Searching among crystals that contain aluminium for a chosen effective hole mass

The question here is which of 14 crystals that contain aluminium has an effective hole mass of 1.58 mₑ, within 0.06 mₑ. The effective hole mass is calculated with LAK in VASP, one candidate at a time. All structures were first relaxed with r2SCAN and then used as they were. For each candidate the minimum direct gap is already known from earlier calculations. These values are collected below.

| candidate | structure | minimum direct gap (eV) |
|---|---|---|
| Al5As4P | Imm2 | 2.1 |
| Al3GaInP5 | R3m | 2.2 |
| Al6AsP5 | Cm | 2.5 |
| Al3In2As3P2 | R3m | 1.9 |
| Al5GaN6 | Amm2 | 3.9 |
| AlGa2Sb2As | Imm2 | 0.8 |
| SrAl2SnO6 | I-42m | 1.7 |
| AlGa2BSb4 | Cm | 0.4 |
| AlTlCdTe4 | I-4 | 1.0 |
| AlGa4P5 | R3m | 2.6 |
| LaYAl2O6 | P2_1/c | 4.2 |
| LaYAl2O6 | R3 | 4.9 |
| AlGaInP3 | P3m1 | 2.0 |
| AlGa2BAs4 | Cm | 1.2 |

Earlier results for crystals that contain aluminium show that those with a larger minimum direct gap mostly have a larger effective hole mass. This guides the choice of the next candidate.

1. For AlGaInP3, the first candidate, the result is 0.32 mₑ.
2. That falls short, so a crystal with a larger minimum direct gap is next. For LaYAl2O6 (P2_1/c), with a minimum direct gap of 4.2 eV, we find 1.61 mₑ.

This is the crystal we wanted, and the search ended after two runs.